The question here is at which biaxial strain in the (0001) plane the mean nearest-neighbour distance of B6PN5 (R3) reaches 1.579 Å, within 0.002 Å, and calculations with PBEsol in VASP 6.6.1 are used to answer it. At our disposal are runs at the settings -3.6, -2.4, -1.2 and 0 % and at no others, and it is within this set that the answer has to be found.

The search opens with a run at 0 %, which gives 1.610 Å.

It is known that stretching a crystal usually moves its atoms apart. With the current value too high, this fixes the side on which the search must continue, and the run with -2.4 % returned 1.579 Å. That is close enough to 1.579 Å, so no further run is needed.